**Minimum direct gap of Zn3HgS4 (Pm) as a function of pressure**

Task: find the pressure at which Zn3HgS4 (Pm) has a minimum direct gap of 1.255 eV (tolerance 0.009 eV). Method: PBEsol, in GPAW 26.7.0. Runs can be made only at 0, 1.5, 3, 4.5 and 6 GPa.

First result, at 0 GPa, is 1.110 eV. Since the first run already sat at an end of the range and came out too low, every remaining candidate lies on one side of it. Next: 3 GPa. Result: 1.208 eV. Estimate (straight line, last two runs): 4.4 GPa. Available setting closest to it: 4.5 GPa, with 1.251 eV. This is within the tolerance, and the search ends.